At which strain along [111] under uniaxial stress does the band gap of BAs (zinc blende) come to 1.154 eV, within 0.008 eV? We determine this with PBE+D3(BJ) in VASP. Calculations are possible at 0, +1.5, +3 and +4.5 % and at no intermediate or further settings.

The first run, at +3 %, gives 1.082 eV. Since the result is too low and one run does not fix the direction, a second run follows at +1.5 %. It gives 1.131 eV. The direction is right, but the step is too short. At 0 %, further along, the result is 1.173 eV. Neither 0 % nor +1.5 % gives a result within the tolerance, although the target of 1.154 eV lies between them and no setting exists in between. The nearest result belongs to 0 %, with 1.173 eV, and a straight line through both results meets the target at approximately +0.7 %.